### The pressure at which Sb2Te3 (C2/m) reaches the wanted lattice parameter b

In this part we want to find the pressure at which the lattice parameter b of Sb2Te3 (C2/m) reaches 4.217 Å, within 0.002 Å. To answer this we ran calculations with PBE+D3(BJ) in VASP. Only the settings 0, 0.5, 1, 1.5 and 2 GPa were possible for the runs.

The first run, at 0 GPa, gives 4.242 Å.

So far the value is too high. We know that pressure usually shortens the lattice parameters, so the next step was 1 GPa, which gave 4.217 Å.

That lies within the tolerance of the target, so no more runs are needed.